Selecting from single layers that contain sulfur by electron affinity

The candidates are 10 single layers that contain sulfur. The goal is an electron affinity of 5.37 eV, within 0.08 eV. Each candidate is calculated separately with rVV10 in Quantum ESPRESSO.

For each candidate, the band gap is already known from earlier calculations. The table shows these values.

| candidate | band gap (eV) |
|---|---|
| GeS | 1.749 |
| Bi2S3 | 1.092 |
| Ge2SeS | 1.424 |
| PdS2 | 1.163 |
| GeSnBi4S8 | 0.703 |
| InS | 1.554 |
| MoS2 | 1.604 |
| Sb2S3 | 0.755 |
| PtGeSe2S2 | 1.101 |
| SnS | 1.499 |

Among single layers that contain sulfur, a larger band gap mostly goes with a smaller electron affinity. The search uses this to choose the next candidate.

Candidate one is SnS. It yields 3.30 eV. This result is too low. The next candidate therefore has a smaller band gap. It is GeSnBi4S8, with a band gap of 0.703 eV. Its result is 5.42 eV. The target of 5.37 eV is met by this crystal. The search stops after two runs.